Finding the thickness of a film with (110) faces that gives CaTe (rock salt) a chosen ionisation energy

At what thickness of a film with (110) faces does the ionisation energy of CaTe (rock salt) reach 4.318 eV, within 0.010 eV? Calculations with PBEsol in VASP answer this. Runs are possible only at 6.7, 11.1, 15.6 and 20 Å.

The first run, at 6.7 Å, gives 3.942 eV. The value from the first run is too low. That run used an extreme setting, so every remaining setting lies on one side. We try 11.1 Å next and get 4.192 eV. The last step went the right way, but not far enough. We go further, to 15.6 Å, and get 4.280 eV. The value moved toward the target but did not reach it. A run further on, at 20 Å, gives 4.313 eV. This meets the target, 4.318 eV, within the tolerance. The search took four runs.